This workflow searches for the pressure that brings the volume per atom of Ti3C2 (P6_3/mmc) to 11.445 Å³ (tolerance 0.030 Å³). Each run is a PBEsol calculation in Quantum ESPRESSO. The permitted settings are fixed at 0, 2, 4, 6 and 8 GPa, and no other values can be requested.

The first run, at 0 GPa, gives 11.997 Å³.

Because pressure lowers the volume per atom and the current value is too high, the workflow selects 2 GPa as the next setting. It returns 11.843 Å³.

A linear estimate from the last two results puts the target at roughly 7.2 GPa, so the next run is at 8 GPa. It gives 11.431 Å³.

That is within the tolerance of the target value, and no further runs are needed.

The following table records each of the runs in turn, from first to last.

| pressure (GPa) | volume per atom (Å³) |
|---|---|
| 0 | 11.997 |
| 2 | 11.843 |
| 8 | 11.431 |